# Target band gap: a search through crystals that contain magnesium

Which of 9 crystals that contain magnesium reaches a band gap of 4.1 eV? A deviation of up to 0.2 eV is accepted. The candidates are calculated one after the other, using r2SCAN in VASP. The candidates and their known mean atomic masses are as follows.

| candidate | structure | mean atomic mass (u) |
|---|---|---|
| MgZn7O8 | P3m1 | 38.12 |
| MgS | P6_3/mmc | 28.18 |
| Sr2MgAl3 | P6_3/mmc | 46.75 |
| MgO2 | Pa-3 | 18.77 |
| MgO | I4/mmm | 20.15 |
| MgCdSe2 | R-3m | 73.66 |
| MgZnTe2 | R3m | 86.22 |
| MgZnTe2 | P-4m2 | 86.22 |
| Mg3CdSe4 | I4/mmm | 62.65 |

Among crystals that contain magnesium, a higher mean atomic mass mostly goes with a smaller band gap. Earlier results show this. The search uses it as a guide.

The search starts with MgO (I4/mmm). The calculated band gap is 5.7 eV. Since the value is too high, Sr2MgAl3 follows. Its mean atomic mass of 46.75 u is higher. The calculation gives 0.0 eV. Linear estimate: mean atomic mass of about 27.62 u. Nearest remaining candidate: MgS (P6_3/mmc), at 28.18 u. Result: 3.6 eV. Outcome: no crystal found. Range expected for the mean atomic mass: 20.15 u to 28.18 u. This range follows from the results so far and the search rule. No untried candidate lies within it. Closest result: 3.6 eV, obtained for MgS (P6_3/mmc). Runs made in total: three runs.